## Determination of the biaxial strain in the (0001) plane that yields a prescribed volume per atom in Y4Zr3HfO14 (R-3m)

At which biaxial strain in the (0001) plane does the volume per atom of Y4Zr3HfO14 (R-3m) come to 13.3 Å³, within 0.1 Å³? This is determined below with r2SCAN in VASP 6.6.1. The settings considered here are restricted to -3, -1.5, 0, +1.5 and +3 %.

At 0 %, a value of 13.1 Å³ is obtained. It is known that stretching a crystal usually gives it more volume. With the current value too low, the calculation was therefore repeated at +3 %, which yielded 13.6 Å³. A straight line through the last two runs reaches the target at about +1.2 %. The nearest available setting, +1.5 %, gives 13.3 Å³. The target is thus reached within the tolerance, and the search was completed after three runs.